# YNbO4 (P-4m2): setting the change in volume per atom by pressure

For YNbO4 (P-4m2), the question is which pressure gives a change in volume per atom of −2.426 %, to within 0.300 %. It is answered with LDA calculations in VASP 6.6.1. No settings other than 5, 10, 15 and 20 GPa are available for calculation.

First run: −4.463 % at 10 GPa. The result falls short of the target. To find the direction, a second run is made at 20 GPa, which gives −7.976 %.

By a linear estimate the target lies at about 4.2 GPa. The nearest setting is 5 GPa, and it returns −2.381 %. The result is close enough to the target, and no further runs are needed.